**Controlling the ionisation energy of SiGe3 (P6_3mc) through the thickness of a hydrogen-capped film with (10-10) faces**

Which thickness of a hydrogen-capped film with (10-10) faces brings the ionisation energy of SiGe3 (P6_3mc) to 5.1 eV, within 0.1 eV, was established by successive r2SCAN calculations with VASP. The atomic positions and cell shapes had been optimized beforehand with PBE. Only the settings 3.5, 7, 10.4 and 13.9 Å can be examined, as the runs are restricted to these values.

The search begins at 7 Å, where the value is 4.7 eV. The value is too low, but the direction of the required change is not yet known. A calculation at 3.5 Å gives 5.1 eV. That result falls within the tolerance, which brought the search to an end.